### Crystals that contain indium: locating a target band gap

Among 12 crystals that contain indium, which has a band gap of 0.75 eV, within 0.10 eV? We calculate the band gap for one candidate after another with HSE03 in the unnamed code. The geometries used here come from an earlier relaxation with PBEsol. The mean atomic mass is already known for each candidate:

```
candidate           mean atomic mass (u)
In6Sb3As2P (P3m1)                  102.9
AlGaIn4As6 (P3m1)                   83.8
InAu3 (Pmmn)                       176.4
Sc3InN4 (I4/mmm)                    38.2
LaLuIn2O6 (R32)                     64.0
In2CuAgS4 (I-4)                     66.2
Ga2InAs3 (I-4m2)                    79.8
Sc4InN5 (I4/m)                      36.5
AlIn2As3 (Imm2)                     80.2
Ba2NbInO6 (P4/mmm)                  57.8
InBi3N4 (I4/mmm)                    99.7
ScAl6InN8 (Cm)                      27.1
```

For crystals that contain indium, earlier results indicate that the band gap is mostly smaller where the mean atomic mass is higher. The choice of candidates follows this trend.

A first calculation, for Ba2NbInO6, yields a band gap of 0.99 eV.

The value exceeds the target, so the choice moves to a higher mean atomic mass. LaLuIn2O6 (64.0 u) gives 3.98 eV.

The result for LaLuIn2O6 moved away from the target, against the rule of thumb. The mean atomic mass is therefore not the only factor. The search continues. A result above the target was obtained, so InAu3 was selected, having a higher mean atomic mass of 176.4 u. The calculation gave 0.00 eV.

The result falls short of the target. We therefore choose InBi3N4, whose mean atomic mass is lower (99.7 u), and obtain 0.00 eV.

The result is below target, so a lower mean atomic mass is called for. Ga2InAs3 has 79.8 u and comes out at 0.73 eV.

The condition is satisfied, and the search is complete after five runs.